Screening crystals that contain europium by net spin moment per atom

Which of the 12 crystals that contain europium reaches a net spin moment per atom of 2.34 μB, within 0.10 μB, follows from calculations with PBEsol in VASP 6.6.1, run for one candidate at a time.

Each candidate already has a calculated mean nearest-neighbour distance from earlier work, listed here:

| candidate | structure | mean nearest-neighbour distance (Å) |
|---|---|---|
| EuAl3Ga | I-4m2 | 2.7084 |
| KEuZn5Pd5 | Cmm2 | 2.6479 |
| EuTl2 | P6_3/mmc | 3.1010 |
| Eu2TeS | P4/mmm | 3.0427 |
| EuSe | rock salt | 2.9806 |
| EuNbO3 | cubic perovskite | 2.1685 |
| SrEuAu2As2 | P-3m1 | 2.7963 |
| EuO | R3m | 2.3295 |
| EuCd2As2 | P-3m1 | 2.7752 |
| Eu3Ga | Fm-3m | 3.2829 |
| SrEuSi3Ge | Imm2 | 2.6013 |
| EuPd2 | cubic Laves | 2.8656 |

Earlier results for crystals that contain europium show that those with a larger mean nearest-neighbour distance mostly have a larger net spin moment per atom. This guides the choice of candidates.

1. The first result, for EuNbO3, is 1.36 μB.
2. The value is too low, so SrEuSi3Ge, with a larger mean nearest-neighbour distance of 2.6013 Å, comes next and gives 1.13 μB.
3. The step to SrEuSi3Ge goes the wrong way despite the rule of thumb. The mean nearest-neighbour distance guides the search only roughly. Since the value lies below the target, the search picks EuPd2, whose mean nearest-neighbour distance of 2.8656 Å is larger. It gives 2.32 μB.

This matches the target of 2.34 μB, and the search ends after three runs.